We look among 16 crystals that contain selenium for one whose minimum direct gap is 1.43 eV, to within 0.05 eV. Each candidate is calculated separately with PBE+D3 in PySCF. The crystal structures were relaxed beforehand with PBE+D3(BJ), a different method from the one used here. The mean atomic mass is known for all candidates. Here it is:

```
candidate,mean atomic mass (u)
In2Se3 (Pnma),93
Ga4SeS3 (P3m1),57
In2SeS (P3m1),85
In2SeS (P-3m1),85
Sb3AsSe3 (R3m),97
SnSe2 (CdI2 type),92
Ga2SeS (P3m1),63
Sb4Se3S3 (Pmn2_1),82
GaSe (P-6m2),74
Sb2Se3 (Pnma),96
As2Se3 (Pnma),77
Ga2TeSe (P3m1),87
Al2Se2BrCl (Pmm2),55
GaInSe2 (Pm),86
Al2SeS (P3m1),41
BiSb3Te4Se2 (Pm),124
```

For crystals that contain selenium, earlier results point one way: a higher mean atomic mass mostly comes with a smaller minimum direct gap. The choice of candidate follows this.

The first run, for Ga4SeS3, gives 1.32 eV.

Too low, so we go to a lower mean atomic mass: Al2Se2BrCl (55 u), which gives 1.46 eV.

So this is the crystal we were looking for.